The number of layers at which GeSe (Pnma) reaches a target electron affinity

We look for the number of layers that brings the electron affinity of GeSe (Pnma) to 3.72 eV within 0.02 eV, using rVV10 in the unnamed plane-wave code. Runs are possible at 1, 2, 3 and 4 layers, and at no other setting.

The first run, at 3 layers, gives 3.81 eV. This exceeds the target, and one point cannot tell the direction. A second run at 2 layers gives 3.73 eV. The run at 2 layers gives 3.73 eV and meets the target.